This section searches 13 films with (010) faces that contain oxygen for one with an ionisation energy of 4.526 eV to within 0.100 eV, calculating the ionisation energy of each candidate in turn with HSE06@PBE in GPAW 26.7.0. Structures: relaxed with PBEsol prior to the calculations reported here. Earlier calculations give the following values of the band gap for the candidates.

\begin{tabular}{lrrr}
\hline
candidate & crystal structure & film & band gap (eV) \\
\hline
SrSnO2(010) & P2\_1/m & 8.9 Å & 2.822 \\
MgZn2O3(010) & Imm2 & 4.8 Å & 3.605 \\
NbGaO4(010) & Cmmm & 13.4 Å & 3.845 \\
MgZn3O4(010) & Cm & 6.5 Å & 3.562 \\
HfSnO4(010) & Cmmm & 13.7 Å & 3.662 \\
LiBeBO3(010) & P-1 & 7.9 Å & 6.239 \\
Li2TaNbO6(010) & Amm2 & 9.8 Å & 5.102 \\
GeTe2O6(010) & P2\_1/c & 6.9 Å & 3.728 \\
Ge2N2O(010) & Cc & 8.1 Å & 3.129 \\
MgSnO2(010) & P2\_1/m & 3.6 Å & 2.823 \\
AlAsN2O(010) & Cc & 5.8 Å & 3.212 \\
K3Se2Cl3O7(010) & – & 8 Å, Se at the surface & 3.528 \\
MgZnCdO3(010) & Cm & 6.6 Å & 3.023 \\
\hline
\end{tabular}

Among films with (010) faces that contain oxygen, a larger band gap mostly goes with a higher ionisation energy, according to earlier results. The choice of the next candidate follows this trend.

1. The first candidate is Li2TaNbO6(010). Its ionisation energy comes out as 8.770 eV.
2. Too high. Moving to a smaller band gap, SrSnO2(010) (2.822 eV) is calculated next and gives 4.555 eV.

This is within the tolerance of the target, so this crystal is the one sought.